At which biaxial strain in the (0001) plane does the volume per atom of InAs (wurtzite) reach 27.532 Å³, within 0.100 Å³? I ran PBE calculations in GPAW to find out. For this check, the available settings are -4.5, -3, -1.5 and 0 %, so the answer has to come from one of those.

Starting at 0 % gives 29.412 Å³.

The value so far is too high. Since stretching a crystal usually gives it more volume, the next run goes to -1.5 %, which gives 28.763 Å³.

Drawing a straight line through the last two results puts the target near -4.3 %. I ran the nearest setting, -4.5 %, and got 27.503 Å³.

Good enough. The search ends here, after three runs in total.

All runs described above are collected in the table below, in run order.

| strain (%) | volume per atom (Å³) |
|---|---|
| 0 | 29.412 |
| -1.5 | 28.763 |
| -4.5 | 27.503 |